Finding the right number of layers for the electron affinity of SnSe (Pnma)

We looked for the number of layers that brings the electron affinity of SnSe (Pnma) to 3.926 eV, with a tolerance of 0.010 eV, using LDA in SIESTA. The structures we used were relaxed beforehand with a different method, rev-vdW-DF2. The runs were limited to 1, 2, 3 and 4 layers, so no other settings were available to us.

We started at 1 layer and got 3.656 eV. The value from the first run, at the extreme setting, was too low. With only one direction left to go, we moved on to 3 layers. This run gave 3.855 eV. The direction was right but the step too short. At 4 layers, further along, the result is 3.920 eV. This meets the target of 3.926 eV within the tolerance, which ends the search.